Biaxial strain in the (11-20) plane needed for a target band gap of CsClO3 (R3m)

For CsClO3 (R3m), the band gap depends on the biaxial strain in the (11-20) plane. Runs with GLLB-SC in GPAW find the biaxial strain in the (11-20) plane that gives 8.340 eV, within 0.005 eV. The crystal structures were relaxed beforehand with PBE, a different method. Runs are possible only at -1.5, -0.75, 0, +0.75 and +1.5 %.

At +0.75 %, the first run gives 8.319 eV. This is too low. The direction is not yet known, so a second run is made at +1.5 %. It gives 8.338 eV. This lies within the tolerance. The search is complete after two runs.